### Search among crystals of two elements for a given density

Among 10 crystals of two elements, one with a density of 4.20 g/cm³, within 0.10 g/cm³, is sought. The density is obtained with LDA in CP2K, one candidate per run. The candidates and their known mean atomic mass are as follows.

```
candidate    structure  mean atomic mass (u)
SnC          rock salt                 65.36
Al4Cu             Immm                 34.29
Mg2Ni           I4/mcm                 35.77
GeO2            rutile                 34.88
AlN        zinc blende                 20.49
K2Te3             Pnma                 92.20
ZrP5              Cmcm                 41.02
ZrP2            P6/mmm                 51.06
AlAs         NiAs type                 50.95
Mn2S3             R-3c                 41.21
```

In earlier results for crystals of two elements, the mean atomic mass and the density mostly rise together: a higher mean atomic mass comes with a higher density. This is used to select candidates.

The first candidate is K2Te3, with a density of 4.36 g/cm³. To bring the value down, SnC is calculated next, with a lower mean atomic mass of 65.36 u. It yields 8.38 g/cm³. The result for SnC moved away from the target, against the rule of thumb, so mean atomic mass alone does not decide the outcome. The search continues. Since the value is above the target, a crystal with a lower mean atomic mass is chosen next. This is AlN (20.49 u), which gives 3.35 g/cm³. Joining the two most recent results by a straight line indicates a mean atomic mass of about 28.07 u. Among those left, Al4Cu (34.29 u) lies nearest and gives 3.92 g/cm³. Fitting a straight line to the last two points gives a target mean atomic mass near 41.07 u. ZrP5, with 41.02 u, is the nearest candidate left and gives 4.23 g/cm³. The calculation for ZrP5 gives 4.23 g/cm³, which meets the target of 4.20 g/cm³ after five runs.